At which share of W replaced by Mo does ReW3 (Pm-3n) have a density of 18.73 g/cm³, within 0.30 g/cm³? The calculations below, done with RPBE in SIESTA 5.4.2, answer this. The available settings for runs are 0, 33.3, 83.3 and 100 %, and no others.

At 100 %, the first run gives 12.31 g/cm³. With the first run at the limit of the range giving a value that was too low, every remaining setting lies on one side of it. Next in line was 83.3 %, which gave 13.41 g/cm³. The linear estimate from the last two runs is about 3 %. The closest setting available is 0 %, giving 18.87 g/cm³. That is close enough to 18.73 g/cm³, so no further runs are needed.